Goal: the strain along [110] under uniaxial stress at which the volume per atom of FeNi3 (I4/mmm) reaches 10.551 Å³, within 0.004 Å³. Calculations with EAM in LAMMPS 22 Jul 2025 answer this. Calculations can be run at -0.75, 0, +0.75 and +1.5 % and at no other settings.

The first result, at 0 %, is 10.497 Å³. The value so far is too low. Since stretching a crystal usually gives it more volume, the next run used +1.5 %, which gave 10.549 Å³. This is within tolerance of the target, so the search ends.